This section finds the biaxial strain in the (100) plane at which SiGeN2O (P2_1) has a minimum optical phonon frequency of 149.8 cm⁻¹, within 0.5 cm⁻¹. The runs use PBEsol in VASP 6.6.1. Values can be obtained at -1, 0, +1 and +2 %, but not in between.

A first run is made at 0 %. The result is 156.7 cm⁻¹.

This is above the target. A second run, at -1 %, is needed to find the direction. It gives 159.6 cm⁻¹.

A straight line through the last two runs reaches the target at about +2.4 %. The nearest setting available is +2 %. It gives 149.9 cm⁻¹.

The result is close enough to the target. The search took three runs.